Take 11 crystals that contain zinc. We're looking for a minimum direct gap of 4.9 eV, to within 0.1 eV. We compute one candidate at a time, with PBE+D3(BJ) in Quantum ESPRESSO 7.5. The geometries here were relaxed with PBE first. These calculations used them as they were. What we know going in is the mean atomic mass of every candidate:

| candidate | mean atomic mass (u) |
|---|---|
| ZnCdSeS (P3m1) | 72.21 |
| MgZnF4 (Cmmm) | 27.61 |
| BaZnO2 (P3_121) | 58.68 |
| Zn2SiSnO6 (R3) | 37.35 |
| Zn2Cd2TeSe3 (Pmm2) | 90.01 |
| ZnS (zinc blende) | 48.72 |
| Zn4TeSe2S (P3m1) | 72.39 |
| K4ZnP2 (R-3m) | 40.53 |
| MgZnTe2 (P-4m2) | 86.22 |
| Zn2SeS (P6_3mc) | 60.45 |
| Zn4TeS3 (Cm) | 60.66 |

Here is a useful trend. Among crystals that contain zinc, when the mean atomic mass is higher, the minimum direct gap is mostly smaller. Earlier results show this. We follow it.

We start with MgZnTe2. Its minimum direct gap comes out at 1.5 eV.

Below target. Next is Zn2SiSnO6, whose mean atomic mass is lower, at 37.35 u. We get 1.8 eV.

The value is too low, so we move to a lower mean atomic mass. We take MgZnF4 (27.61 u) and get 4.9 eV.

That matches 4.9 eV. This is the one. It took three runs.